### A target volume per atom among crystals of two elements

The search covers 10 crystals of two elements for a volume per atom of 11.84 Å³, within 0.40 Å³. Each candidate is run separately with MACE-MPA-0 in MACE. Each candidate's mean atomic mass is known beforehand and listed below.

\begin{tabular}{lrr}
\hline
candidate & structure & mean atomic mass (u) \\
\hline
WN & zinc blende & 98.9 \\
ReB2 & P6\_3/mmc & 69.3 \\
FeNi & R-3m & 57.3 \\
MgO2 & Pa-3 & 18.8 \\
LiBr & zinc blende & 43.4 \\
TiB & Pnma & 29.3 \\
FeP & Pnma & 43.4 \\
Ir3Mo7 & P3m1 & 124.8 \\
Zr3Pt & P6\_3/mmc & 117.2 \\
Pd4Mo & R-3m & 104.3 \\
\hline
\end{tabular}

The choice is guided by earlier results for crystals of two elements: a higher mean atomic mass has mostly come with a larger volume per atom. First up is FeNi, at 11.43 Å³. Since the result falls short of the target, the next candidate is chosen with a higher mean atomic mass. This is ReB2, with a mean atomic mass of 69.3 u, and its calculation yields 9.26 Å³. Against the rule of thumb, ReB2 lands further from the target. The mean atomic mass alone does not decide the result, and the search continues. To go up, the next choice is WN, whose mean atomic mass of 98.9 u is higher. It gives 11.89 Å³. That matches the target of 11.84 Å³, so this is the crystal sought, found after three runs.